## Finding a target defect formation energy among gallium vacancies

Which of 11 gallium vacancies has a defect formation energy of 3.3 eV, within 0.2 eV? The defect formation energy is calculated for one candidate at a time, with SevenNet-l3i5+D3(BJ) in SevenNet 0.13.0. We start from earlier calculations. They give the following maximum shift of a host atom for the candidates.

| candidate | crystal structure | defect | max. shift of a host atom (Å) |
|---|---|---|---|
| Ga5InP6 | Cm | Ga vacancy (site 4 of 5), cell of 23 atoms | 0.492 |
| GaAlP2 | P-4m2 | Ga vacancy, cell of 31 atoms | 0.247 |
| GaS | P6_3/mmc | Ga vacancy, cell of 31 atoms | 0.595 |
| Al2Ga2SbAs3 | R3m | Ga vacancy (next to 4 As), cell of 31 atoms | 0.297 |
| MgGa2O4 | spinel | Ga vacancy, cell of 27 atoms | 0.243 |
| Ga2In2Se3S | P3m1 | Ga vacancy (next to 1 Ga and 3 Se), cell of 31 atoms | 1.155 |
| GaInSeS | – | Ga vacancy, sheet, cell of 35 atoms | 1.216 |
| Ga6Sb2As3P | Pmm2 | Ga vacancy (site 3 of 6), cell of 23 atoms | 0.331 |
| GaAlN2 | P3m1 | Ga vacancy (site 2 of 2), cell of 31 atoms | 0.178 |
| GaAs | zinc blende | Ga vacancy, cell of 31 atoms | 0.305 |
| Ga4TeSeS2 | P3m1 | Ga vacancy (site 3 of 4), cell of 31 atoms | 0.294 |

The choice is guided by earlier results. In gallium vacancies, a larger maximum shift of a host atom mostly comes with a lower defect formation energy.

For the Ga vacancy in MgGa2O4, the first candidate, the calculation gives 9.2 eV. Too high. We move to a larger maximum shift of a host atom and pick the Ga vacancy in Ga2In2Se3S (1.155 Å). The result is 2.5 eV. The value is below the target. Next is the Ga vacancy in GaS, with a smaller maximum shift of a host atom of 0.595 Å. It gives 2.9 eV. This falls short. A smaller maximum shift of a host atom should help, so the Ga vacancy in Ga5InP6 is tried. Its maximum shift of a host atom is 0.492 Å, its result 3.3 eV. Close enough. This is the crystal with a result near 3.3 eV, and no more candidates are needed.